We now seek, among 13 crystals that contain tellurium, a crystal with a maximum zone-centre phonon frequency without LO shift of 139.5 cm⁻¹, allowing 6.0 cm⁻¹. The maximum zone-centre phonon frequency without LO shift is obtained with LDA in CP2K for one candidate after another.

The table below gives the mean atomic mass of each candidate, which is known beforehand.

| candidate | mean atomic mass (u) |
|---|---|
| ZnTe (zinc blende) | 96.49 |
| GaTlGe2Te2 (R3m) | 112.43 |
| GeBi2Te2Se2 (R-3m) | 129.10 |
| Hg5TeSe4 (I-4m2) | 144.64 |
| Ga4Te3Se (Pm) | 92.58 |
| Cd2Si2Te3S3 (C2/m) | 76.00 |
| MoTeSe (R3m) | 100.84 |
| Bi2Sb2Te3S3 (R3m) | 114.05 |
| Zn4Te3Se (Pm) | 90.41 |
| Ge2Sn4Te3Se3 (P2/m) | 103.32 |
| GaSbTeSe2 (R3m) | 95.41 |
| InSbTe2S (R3m) | 104.77 |
| Bi2Te3 (R-3m) | 160.15 |

In earlier results for crystals that contain tellurium, the crystals whose mean atomic mass is higher mostly have a maximum zone-centre phonon frequency without LO shift that is lower. This trend guides the choice.

Starting with Zn4Te3Se, we find a maximum zone-centre phonon frequency without LO shift of 218.0 cm⁻¹.

Since the value is too high, the next candidate is Bi2Sb2Te3S3, with a higher mean atomic mass of 114.05 u. Its result is 239.8 cm⁻¹.

Contrary to the rule of thumb, Bi2Sb2Te3S3 lies further from the target. Evidently the mean atomic mass is not the whole story, and we continue. Since the value is too high, the next candidate is GeBi2Te2Se2, with a higher mean atomic mass of 129.10 u. Its result is 167.2 cm⁻¹.

A straight line through the last two results puts the target at a mean atomic mass of about 134.84 u. Of the remaining candidates, Hg5TeSe4 comes nearest, at 144.64 u, and it gives 173.9 cm⁻¹.

Against expectation, Hg5TeSe4 ends up further from the target. The mean atomic mass is a guide, not a law, and the search continues. To bring the value down, we move to a higher mean atomic mass and take Bi2Te3, at 160.15 u. The calculation gives 141.1 cm⁻¹.

Its result lies within the tolerance of the target, so this is the crystal sought, found after five runs.